Search among 13 point defects in crystals that contain oxygen for a defect formation energy of -2.17 eV, within 0.40 eV. Method: PET-OMat-S in UPET 0.3.1, one candidate per run.

For each candidate, the outward shift of the neighbours is already available from earlier calculations. Values are listed below.

```json
[
  {"candidate": "Al2CuAgO4", "crystal structure": "P-6m2", "defect": "Ag vacancy, cell of 31 atoms", "mean outward shift of neighbours (Å)": 0.0},
  {"candidate": "ZrRuO4", "crystal structure": "Cmmm", "defect": "Ru vacancy, cell of 23 atoms", "mean outward shift of neighbours (Å)": 0.2},
  {"candidate": "Mg2ZnO3", "crystal structure": "P-3m1", "defect": "Zn vacancy, cell of 23 atoms", "mean outward shift of neighbours (Å)": 0.1},
  {"candidate": "InGaZnO4", "crystal structure": "R3m", "defect": "Ga vacancy, cell of 27 atoms", "mean outward shift of neighbours (Å)": 0.2},
  {"candidate": "ZrHfCO", "crystal structure": "R3m", "defect": "C vacancy, cell of 27 atoms", "mean outward shift of neighbours (Å)": 0.1},
  {"candidate": "ScGaO3", "crystal structure": "R32", "defect": "Ga vacancy, cell of 39 atoms", "mean outward shift of neighbours (Å)": 0.2},
  {"candidate": "CdO", "crystal structure": "rock salt", "defect": "O vacancy, cell of 31 atoms", "mean outward shift of neighbours (Å)": 0.0},
  {"candidate": "InCuO2", "crystal structure": "R-3m", "defect": "Cu-on-In antisite, −2% biaxial strain in the (0001) plane, cell of 28 atoms", "mean outward shift of neighbours (Å)": -0.1},
  {"candidate": "Ba2HfTiO6", "crystal structure": "Fm-3m", "defect": "Hf-on-Ti antisite, cell of 40 atoms", "mean outward shift of neighbours (Å)": 0.1},
  {"candidate": "Li8PbO6", "crystal structure": "R-3", "defect": "Li vacancy (3-fold site), cell of 29 atoms", "mean outward shift of neighbours (Å)": 0.2},
  {"candidate": "LiAg3O2", "crystal structure": "Ibam", "defect": "Li-on-Ag antisite (8-fold site), cell of 24 atoms", "mean outward shift of neighbours (Å)": -0.2},
  {"candidate": "Al2O3", "crystal structure": "R3m", "defect": "O vacancy (site 3 of 3), cell of 34 atoms", "mean outward shift of neighbours (Å)": -0.1},
  {"candidate": "BaZrO3", "crystal structure": "cubic perovskite", "defect": "Ba vacancy, cell of 39 atoms", "mean outward shift of neighbours (Å)": 0.1}
]
```

Guide for the choice: in earlier results on point defects in crystals that contain oxygen, those with a larger outward shift of the neighbours mostly had a higher defect formation energy.

Candidate 1, the Ag vacancy in Al2CuAgO4: defect formation energy 0.39 eV. Too high. Next is the Cu-on-In antisite in InCuO2, with the smaller outward shift of the neighbours of -0.1 Å, giving 2.68 eV. Against the rule of thumb, the Cu-on-In antisite in InCuO2 lies further from the target. So outward shift of the neighbours does not decide alone. The search goes on. A candidate with a smaller outward shift of the neighbours should bring the value down. The next one is the Li-on-Ag antisite in LiAg3O2, whose outward shift of the neighbours is -0.2 Å, and it gives -2.15 eV. This crystal is the one sought. Search complete.